The question is which of 13 crystals that contain aluminium has a minimum direct gap of 1.34 eV, within 0.30 eV. We calculate the minimum direct gap one candidate at a time, with G0W0@PBE in VASP. Before these calculations, the structures had been relaxed with a different method, PBE. We already know the mean atomic mass of all candidates, as follows.

| candidate | structure | mean atomic mass (u) |
|---|---|---|
| Al3GaO6 | R-3 | 24.7 |
| LaAl2BiO6 | Imm2 | 49.8 |
| AlAgO2 | P6_3/mmc | 41.7 |
| Al2GaSb3 | P3m1 | 81.5 |
| La2AlGaO6 | R-3 | 47.1 |
| AlGa2SbP2 | I-4m2 | 58.4 |
| AlGaO3 | R32 | 28.9 |
| AlGaN2O8 | C2 | 21.1 |
| AlHO2 | Pmn2_1 | 15.0 |
| AlH3 | R-3c | 7.5 |
| AlN | WC type | 20.5 |
| AlF3 | ReO3 type | 21.0 |
| AlGa2As3 | Imm2 | 65.2 |

For crystals that contain aluminium, earlier results suggest that where the mean atomic mass is higher, the minimum direct gap is mostly smaller. That points us toward the next candidate. First we calculate AlN and obtain 2.59 eV. The result exceeds the target. Next comes AlGaO3, with a higher mean atomic mass of 28.9 u, and it gives 6.04 eV. The result for AlGaO3 went against the rule of thumb, away from the target. This shows the mean atomic mass is not the whole story, and the search continues. Since the value is too high, we pick a candidate with a higher mean atomic mass. That is AlGa2SbP2, at 58.4 u, which yields 1.13 eV. The search is complete after three runs, since this crystal meets the requirement.